### Hf2GeN4 (I-42d): choosing the strain along [001] under uniaxial stress to reach a given transverse strain

Calculations with the unnamed code at the PBEsol level were used to find the strain along [001] under uniaxial stress for which the transverse strain of Hf2GeN4 (I-42d) lies within 0.06 % of 0.59 %. I could run the calculations only at the following settings: -2.4, -1.2, +1.2 and +2.4 %.

The first run, at +1.2 %, gave -0.29 %. The last result was too low, and because a crystal that is stretched in one direction usually shrinks across it, the following run used -2.4 %. It returned 0.61 %. This is within the tolerance, so the search ended there after two runs.